The question is at which pressure the Fermi velocity of MnNi (CsCl type) reaches 3.475 ×10⁵ m/s, within 0.006 ×10⁵ m/s. I answered it with PBEsol calculations in GPAW 26.7.0. The runs are limited to 0, 4, 8 and 16 GPa.

The first run, at 0 GPa, gives 3.488 ×10⁵ m/s. Since the first run already used a setting at the end of the range, there was nowhere to go but back. Its value had been too high. I moved to 4 GPa. That run gives 3.473 ×10⁵ m/s.

This one is within the tolerance. The search is finished. An interpolation between the runs places exactly 3.475 ×10⁵ m/s near 3.47 GPa.